Calculations with PBE, run in VASP 6.6.1, were used to find the strain along [1-100] under uniaxial stress that brings the uniaxial stress of BaSrMn2O6 (P-6m2) to -3.1 GPa, allowing a deviation of 0.3 GPa. For this question the available runs cover -2.4, -1.2, +1.2 and +2.4 % only.

Starting at +2.4 %, the calculation gives 2.5 GPa. So far the result is too high. It is known that more stretching needs more tensile stress, so +1.2 % is the natural next step, and it gives 1.4 GPa. By a linear estimate from the last two runs, the target should lie near -3.7 %. Using the closest available setting, -2.4 %, gives -3.2 GPa. The result lies within the allowed deviation from the target, so the search ends after three runs.